Which biaxial strain in the (001) plane gives W2Mo2Se7S (Pm) the wanted band gap

At which biaxial strain in the (001) plane does the band gap of W2Mo2Se7S (Pm) reach 0.45 eV, within 0.01 eV? We answer this with PBE+D3(BJ) calculations in GPAW 26.7.0. The available runs cover 0, +1.5, +3 and +4.5 % and no other settings.

Starting at 0 %, the calculation gives 0.75 eV. Because the first run already sits at an extreme setting and its value is too high, the search can only move in one direction. The next run takes +1.5 % and yields 0.73 eV. The result moves toward the target but falls short, so we continue to +3 % and obtain 0.66 eV. The last step moved in the right direction but not far enough, so the next run goes further, to +4.5 %. It gives 0.45 eV. The target of 0.45 eV is met within the tolerance, so no further run is needed.

The following table collects every run from this report in the order of execution.

| strain (%) | band gap (eV) |
|---|---|
| 0 | 0.75 |
| 1.5 | 0.73 |
| 3 | 0.66 |
| 4.5 | 0.45 |